The question is which of 12 crystals of space group P4/mmm that contain chlorine has a volume per atom of 56.45 Å³, within 1.00 Å³. I calculate the volume per atom with MACE-MPA-0 in MACE 0.3.16, one candidate at a time.

Here is the known mean atomic mass of every candidate.

\begin{tabular}{lr}
\hline
candidate & mean atomic mass (u) \\
\hline
CsBaI2Cl & 111.9 \\
Tl2PdCl4 & 93.9 \\
LiAgBrCl & 57.5 \\
Rb5ICl4 & 69.6 \\
Li6BrClO2 & 18.9 \\
CsSrI2Cl & 102.0 \\
RbKCl2 & 48.9 \\
Y2PCl3 & 52.5 \\
Sc2PCl3 & 37.9 \\
K2WCl2F4 & 45.4 \\
CsCaI2Cl & 92.4 \\
Cs2BaPbCl6 & 82.3 \\
\hline
\end{tabular}

For crystals of space group P4/mmm that contain chlorine, earlier results show the mean atomic mass and the volume per atom mostly rising together. I use this to pick the next candidate. The first candidate is Rb5ICl4, with a volume per atom of 39.28 Å³. The value is too low. Next is CsBaI2Cl, with a higher mean atomic mass of 111.9 u, and it gives 56.87 Å³. It falls within the tolerance, so this crystal is the one, found after two runs.